Finding the strain along [001] under uniaxial stress at which Zn5Se2S3 (Cm) reaches a wanted volume per atom

Using VASP 6.6.1 with r2SCAN, we search for the strain along [001] under uniaxial stress at which the volume per atom of Zn5Se2S3 (Cm) equals 20.88 Å³, allowing 0.02 Å³. Runs can be performed at 0, +1, +2 and +3 %, but not at any intermediate setting.

Our first run is at 0 % and gives 20.77 Å³.

The value we have is too low, and stretching a crystal usually gives it more volume. This places the next run at +1 %, which returns 20.88 Å³. This meets the target: at +1 %, the result is 20.88 Å³, after two runs.